### Search over shear strain between [110] and [001] for a given Drude plasma energy in ZrN (rock salt)

Calculations with PBEsol in VASP serve to determine the shear strain between [110] and [001] at which ZrN (rock salt) reaches a Drude plasma energy of 8.870 eV, within 0.005 eV. The accessible settings are limited to 0, +0.75, +1.5 and +2.25 %, and no intermediate values can be run.

Starting at 0 %, the result is 8.922 eV.
With the first run at the end of the available range and its result too high, all remaining candidates lie on one side. +1.5 % is tried next and gives 8.870 eV.
That result lies within the tolerance, so the search stops here after two runs.